The goal is a minimum direct gap of 0.74 eV, within 0.02 eV, for GeTe (single layer), and the setting we vary is the biaxial strain in its plane. All runs use PBEsol in Quantum ESPRESSO. Runs are only possible at the following settings: -1.5, 0, +1.5 and +3 %.

At +1.5 %, the first calculation yields 0.83 eV. This is too high, and a single run does not tell us which way to go, so a second run is made at +3 %. It gives 0.93 eV.

A straight line through the last two runs reaches the target at about +0.2 %. The nearest available setting is 0 %, and it gives 0.74 eV. This lies within the tolerance of the target, so the search ends here, after three runs.